Goal: among 9 crystals that contain sulfur, find one with an effective electron mass of 0.12 mₑ within 0.02 mₑ. Each candidate is calculated in turn with PBEsol using VASP. Listed below is the minimum direct gap for each candidate, taken from earlier calculations.

| candidate | structure | minimum direct gap (eV) |
|---|---|---|
| CsHSO4 | P2_1/c | 5.6 |
| Ir2SbAsS2 | P2_1 | 1.5 |
| NaSbS2 | R-3m | 1.2 |
| LiAg3S2 | Ibam | 1.4 |
| Zn6TeSe3S2 | Pm | 0.9 |
| RbLaS2 | R-3m | 2.7 |
| Mg5SeS4 | Imm2 | 2.8 |
| MgHgS2 | P3m1 | 0.7 |
| Rb2PbSeSO6 | R-3m | 3.2 |

Earlier results for crystals that contain sulfur show that those with a larger minimum direct gap mostly have a larger effective electron mass. This guides the choice.

A first calculation, for CsHSO4, returns 0.49 mₑ. Above target, so the search moves to a smaller minimum direct gap: RbLaS2 at 2.7 eV gives 0.64 mₑ. Contrary to the rule of thumb, RbLaS2 takes the result away from the target, showing that minimum direct gap is not the whole story. Searching continues. Since the result exceeds the target, MgHgS2 follows, with a smaller minimum direct gap of 0.7 eV, and yields 0.11 mₑ. That matches the target of 0.12 mₑ, so this is the crystal the search was looking for. Total: three runs.